Which of 12 crystals that contain tin has a mean nearest-neighbour distance of 2.42 Å? A deviation of up to 0.04 Å is accepted. The mean nearest-neighbour distance is computed with PET-MAD-S 1.6 in UPET, for one crystal after another.

The following table lists the mean atomic mass of the candidates, which is already known.

```
candidate,structure,mean atomic mass (u)
Hf2GeSnC2,Imm2,95.39
Ge3Sn,Fm-3m,84.15
SiSn,Ama2,73.40
ZrSnTe4,P-4m2,120.06
SiSnC2,P-4m2,42.70
Si7SnC8,R3m,25.71
RbSnAs,P6_3mc,93.03
Sr3Zr3Sn2C2,P-4m2,79.80
Ba2Sn2N3F3,Cm,61.11
Hf2Fe4SnC,P4/mmm,88.89
Sn3SeS2,P-3m1,83.20
Si3GeSn2,P3m1,65.72
```

The choice of candidates is guided by earlier results for crystals that contain tin. In these, the mean nearest-neighbour distance is mostly larger when the mean atomic mass is higher. The search begins with Sr3Zr3Sn2C2, which gives a mean nearest-neighbour distance of 2.58 Å. The target is lower than this result. The next choice is Si3GeSn2, whose mean atomic mass is lower, at 65.72 u. It gives 2.44 Å. This crystal is the one that was looked for. The search ends here.